Screening crystals that contain cadmium for a specified longitudinal speed of sound

The aim here is to identify, among 11 crystals that contain cadmium, a crystal whose longitudinal speed of sound equals 3.29 km/s within 0.09 km/s. Candidates are calculated one after another with PBEsol in the unnamed plane-wave code.

Earlier calculations provide the volume per atom for every candidate, as given in the following table.

```
candidate     structure  volume per atom (Å³)
HgCdSe2              Cm                28.492
CdSnAsP      I2_12_12_1                26.441
NaCdAgSiS4          I-4                22.588
MgZn3Cd2O6         P31m                13.111
MgCdSi2As4          I-4                23.463
Zn2CdTe2Se           Cm                27.811
Al4CdAs4S           R3m                23.123
Mg2Cd4SeS5         P3m1                24.530
Cd4HgTe3Se2         R3m                31.789
CdAu2SiTe4        I-42m                30.172
Mg2CdSeS2        Cmc2_1                24.324
```

The choice is guided by a trend in earlier results for crystals that contain cadmium: those with a larger volume per atom mostly show a lower longitudinal speed of sound. The first candidate is Cd4HgTe3Se2, for which the longitudinal speed of sound comes out as 3.19 km/s. Since the value falls short of the target, the next candidate should have a smaller volume per atom. The choice falls on CdAu2SiTe4 (30.172 Å³), which gives 3.26 km/s. Accordingly, this is the crystal that was looked for, and no further candidates need be examined.